**A wanted density and where to find it among crystals that contain oxygen**

Among 9 crystals that contain oxygen, we look for one whose density equals 5.99 g/cm³ to within 0.20 g/cm³. The density is calculated with PBEsol in VASP, one candidate after another. The mean atomic mass of each candidate is known beforehand and is listed below.

```
candidate	structure	mean atomic mass (u)
Mg2TiGeO6	P4/mmm	26.5
La2TiBiO6	R3	63.1
CaO	rock salt	28.0
Sr3ZrHf2O9	Cmmm	57.0
LiNi3AgSnO8	R3m	38.4
HgO	R3m	108.3
W3SeO12	R-3	51.4
AlFeBi2O6	P4/mmm	59.7
Zn2Co2TeSeO2	P3m1	60.9
```

Earlier results for crystals that contain oxygen show that those with a higher mean atomic mass mostly have a higher density, and this guides our choice among the candidates.

Beginning with Mg2TiGeO6, we find a density of 4.19 g/cm³.

As the last result is too low, we pick LiNi3AgSnO8, whose mean atomic mass of 38.4 u is higher, and find 5.97 g/cm³.

With this result inside the tolerance, we have found the crystal we were looking for.